At which pressure does RuO2 (rutile) have a lattice parameter c of 3.100 Å, within 0.001 Å? The calculations below, done with PBEsol in CP2K, answer this. We can only run the calculations at 0, 1.5, 3 and 4.5 GPa.

Starting at 0 GPa gives 3.104 Å. The value so far is too high. Since pressure usually shortens the lattice parameters, the next run was 3 GPa, which gave 3.098 Å. The last two runs give a linear estimate of about 2.0 GPa. The next run is at 1.5 GPa, the nearest setting, and gives 3.101 Å. This lies within the tolerance of the target, which ends the search.